Among 14 crystals that contain sodium, one is sought whose degree of spin polarisation near the Fermi level equals 20.55 % to within 3.00 %. Calculations with PBEsol in Quantum ESPRESSO 7.5 are made for a single candidate at a time. Each candidate's mean atomic mass is known beforehand and is given in the table below.

```
candidate   structure  mean atomic mass (u)
NaTiIN            R3m                    53
NaNiO2       P6_3/mmc                    28
NaCoF3           Cmcm                    28
Na2NiGeO4       P-3m1                    30
NaFeF3           Cmcm                    27
NaTiBrN           R3m                    41
Na2CdFeAs2      P-4m2                    61
Na2Mn2SbAs       P4mm                    59
NaNiO2           R-3m                    28
Na2Mn2BiAs       P4mm                    73
Na2MnNiO4       I-4m2                    28
NaVS2            R-3m                    35
Na2CuO2         P-3m1                    28
Cs2NaCoF6       Fm-3m                    46
```

Earlier results for crystals that contain sodium show that those with a higher mean atomic mass mostly have a lower degree of spin polarisation near the Fermi level, and this guides the choice of candidates. NaNiO2 (R-3m) is taken first, and its degree of spin polarisation near the Fermi level is 99.15 %. Since the result is above the target, Na2CdFeAs2 is chosen next for its higher mean atomic mass of 61 u. Its result is 65.74 %. The result lies above the target. The next choice, Na2Mn2BiAs, has a higher mean atomic mass of 73 u and gives 21.17 %. The result is within tolerance of the target, which identifies this as the crystal sought.